At which biaxial strain in the (001) plane does the strain normal to the plane of Fe6SiGe (P4/mmm) reach -3.2 %, within 0.3 %? We answer this with PBE calculations in VASP 6.6.1. Keep in mind that runs exist for -2, -1, +1 and +2 % only.

At -1 %, the first calculation gives 1.4 %. We move to +2 %, since the value so far is too high and a crystal that is stretched in a plane usually gets thinner across it. This run gives -3.3 %. That is close enough to the target of -3.2 %, and we stop after two runs.